At what biaxial strain in the (0001) plane does the mean nearest-neighbour distance of WMoN2 (P-3m1) reach 2.168 Å, to within 0.001 Å? This question is addressed here by calculations with MACE-MPA-0 in MACE 0.3.16. The set of settings at which calculations were possible is limited to -1, -0.5, 0, +0.5 and +1 %.

The starting point is -0.5 %, for which the calculation returns 2.171 Å.

Given that the present result is too high, and given that stretching a crystal usually moves its atoms apart, the appropriate next setting is -1 %. It gives 2.168 Å.

This value meets the target of 2.168 Å within the tolerance, so no further runs are required.